Progress on a search of crystals of space group P4/mmm by density

Using rev-vdW-DF2 in VASP 6.6.1, we calculate the density of 9 crystals of space group P4/mmm one at a time until we find one at 7.2 g/cm³, within 0.2 g/cm³.

For each candidate we already know the mean atomic mass, as shown below.

```
candidate,mean atomic mass (u)
CuPd2Sn,99
HfPbSO2,90
FePbCO2,61
Hg3SnS4,106
CaFeCO2,28
NbMoN2,54
NiHg2,153
ZnFeO2,38
Ti2NiMo,63
```

Within crystals of space group P4/mmm, earlier results link a higher mean atomic mass to a higher density in most cases. This relation shapes the choice of candidates.

1. The first candidate is Hg3SnS4, and its density comes out as 8.1 g/cm³.
2. Since the value is too high, we picked HfPbSO2, which has a lower mean atomic mass of 90 u. The result is 8.6 g/cm³.
3. Against the rule of thumb, HfPbSO2 takes us further from the target. Clearly the mean atomic mass is not the only factor. Since the value is too high, we picked Ti2NiMo, which has a lower mean atomic mass of 63 u. The result is 7.2 g/cm³.

Ti2NiMo meets the target with 7.2 g/cm³, after three runs.